Solution sheet: biaxial strain in the (001) plane and the mean nearest-neighbour distance of Hf3AlN (Cmcm)

At which biaxial strain in the (001) plane does the mean nearest-neighbour distance of Hf3AlN (Cmcm) reach 2.3870 Å, within 0.0008 Å? Calculations with PBE in VASP 6.6.1 answer this. The choice of setting is limited to 0, +0.75, +1.5 and +2.25 %.

First run: +1.5 %. Result: 2.3839 Å.

So far the value is too low. Since stretching a crystal usually moves its atoms apart, we move to +2.25 %. The result is 2.3871 Å. This is within the tolerance of the target value. We stop here after two runs.